Out of 8 crystals of two elements, which one has a Fermi velocity of 4.0 ×10⁵ m/s, within 0.1 ×10⁵ m/s? We calculate Fermi velocity one candidate at a time with vdW-DF2 in SIESTA 5.4.2. The structures themselves were relaxed beforehand with LDA. What we do know up front is the mean atomic mass of every candidate:

```
candidate         mean atomic mass (u)
SeS (P4/mmm)                      55.5
FeRh (Cmmm)                       79.4
MoN (NiAs type)                   55.0
FeRu (Cmmm)                       78.5
MoAs (NiAs type)                  85.4
CoPd (P-3m1)                      82.7
FePd (P4/mmm)                     81.1
MoP (NiAs type)                   63.5
```

Looking at earlier results for crystals of two elements, we see that a higher mean atomic mass usually comes with a lower Fermi velocity. That tells us where to look.

First up is MoN: 7.0 ×10⁵ m/s. The value being too high, the search turns to MoP, which has a higher mean atomic mass (63.5 u). Its calculated value is 5.9 ×10⁵ m/s. Fitting a straight line through the last two results, we'd want a mean atomic mass of roughly 78.2 u. FeRu comes closest among the rest at 78.5 u. It gives 4.0 ×10⁵ m/s. So FeRu is our crystal, with 4.0 ×10⁵ m/s. That took three runs.